The pressure needed for a chosen elastic constant C33 in VB2 (P6/mmm)

Target: an elastic constant C33 of 592 GPa for VB2 (P6/mmm), with a tolerance of 4 GPa. We vary the pressure and calculate each case with PBEsol in VASP. The settings we can actually compute are 0, 5, 10 and 15 GPa, and no others.

Run one, at 0 GPa: 510 GPa. The first run used a setting at the end of the range. Its result was too low. Only settings on one side remain. The next run uses 10 GPa. It gives 567 GPa.

From the last two runs, a straight line gives about 14.4 GPa. Closest available is 15 GPa, which gives 594 GPa. That lands within the tolerance around the target 592 GPa, and we stop.